# Finding the pressure that gives HfN (rock salt) a chosen change in volume per atom

Using Quantum ESPRESSO 7.5 with PBEsol, we search for the pressure at which the change in volume per atom of HfN (rock salt) equals -1.35 % within 0.09 %. Calculations can only be run at the following settings: 2, 4, 6 and 8 GPa.

A first run at 2 GPa yields -0.68 %.

At the extreme setting the value is too high. With no setting further out to try, the search has to continue on the opposite side, and 4 GPa is the next candidate. Its result is -1.33 %. This result is close enough to the target, so no further runs are needed.